# A scan over the strain along [010] under uniaxial stress to reach a wanted mean nearest-neighbour distance for B5P4N (Cm)

We want to find the strain along [010] under uniaxial stress that brings the mean nearest-neighbour distance of B5P4N (Cm) to 1.8167 Å, give or take 0.0007 Å, using PET-OMat-S in UPET 0.3.1. Runs can be done at -3, -2, -1 and 0 %, but not at any setting in between or beyond.

The first run, at 0 %, gives 1.8206 Å.

The current result is too high. Given that stretching a crystal usually moves its atoms apart, the setting -1 % is the sensible next step, and it yields 1.8169 Å.

That meets the target of 1.8167 Å. The search is complete after two runs.